This search concerns AlInPt (half-Heusler): which biaxial strain in the (001) plane brings its Fermi velocity to 10.924 ×10⁵ m/s, within 0.020 ×10⁵ m/s? Each run is a calculation with LDA in SIESTA. The available settings are limited to 0, +1.2, +2.4 and +3.6 %, and no runs can be made at other values.

The first run, at 0 %, gives 11.030 ×10⁵ m/s.

The first value, obtained at the extreme setting, exceeds the target. Only one side is left open, and the next run, with +1.2 %, gives 10.913 ×10⁵ m/s. The target is 10.924 ×10⁵ m/s, and this result falls within the tolerance. The search ends after two runs.